Task: among 11 crystals that contain tellurium, find one with a maximum zone-centre phonon frequency without LO shift of 128.3 cm⁻¹, within 20.0 cm⁻¹. Each candidate is calculated separately with PBE in VASP 6.6.1. The mean atomic mass of each candidate is already known and is listed below:

```
candidate	structure	mean atomic mass (u)
ScCuTeO	Pmm2	63.0
Cd2Hg2Te3Se	Cm	136.0
La2ZnP2Te	P-6m2	88.8
Zn4CdTe2S3	R3m	72.5
MgZnCd2Te4	I-4	103.1
CaPb2TeO6	Fm-3m	67.8
Ba2ZnTeO6	Fm-3m	56.4
La2TeO2	I4/mmm	87.5
HgCdTe2	Pmn2_1	142.1
Sn2TeSe	R-3m	111.0
Cd2Hg2TeS3	P3m1	106.2
```

In earlier results for crystals that contain tellurium, crystals with a higher mean atomic mass mostly show a lower maximum zone-centre phonon frequency without LO shift. That is the rule used here to select candidates.

As a first candidate, CaPb2TeO6 gives 748.8 cm⁻¹. Too high. A higher mean atomic mass is needed, so Cd2Hg2Te3Se (136.0 u) is next, giving 152.3 cm⁻¹. A straight line through the last two results puts the target at a mean atomic mass of about 138.7 u. Among the candidates left, HgCdTe2 comes nearest (142.1 u), and it gives 138.4 cm⁻¹. That is within the tolerance, so this crystal is the answer, found after three runs.